Calculations with rev-vdW-DF2 in VASP were used to determine the strain along [010] under uniaxial stress at which TiMoTe4 (C2/m) attains a volume per atom of 26.207 Å³, within 0.030 Å³. Within this study, runs can be made at -2, -1, 0, +1 and +2 % and at no other setting.

The first run, at 0 %, gives 25.945 Å³. At this stage the result was too low. It is known that stretching a crystal usually gives it more volume, so +1 % was chosen next, giving 26.072 Å³.

Linear estimation from the last two results places the target near +2.1 %, so we ran +2 %, which yields 26.207 Å³. No further settings were tried, as this value falls within the tolerance. The search thus required three runs.